Finding the biaxial strain in the (001) plane that gives NaPN2 (I-42d) its desired minimum direct gap

Calculations with HSE06@PBE, performed in GPAW 26.7.0, are used to locate the biaxial strain in the (001) plane at which NaPN2 (I-42d) has a minimum direct gap of 6.022 eV, within 0.010 eV. Before these calculations, the structures were relaxed with a different method, PBEsol. Within this study, a crystal can be computed at 0, +1.5, +3 and +4.5 % only.

An initial run is made at +1.5 %, and it gives 6.266 eV. The value exceeds the target. Since one point alone gives no direction, a further run follows at +4.5 %, yielding 6.026 eV. That is close enough to the target of 6.022 eV, so the search stops after two runs.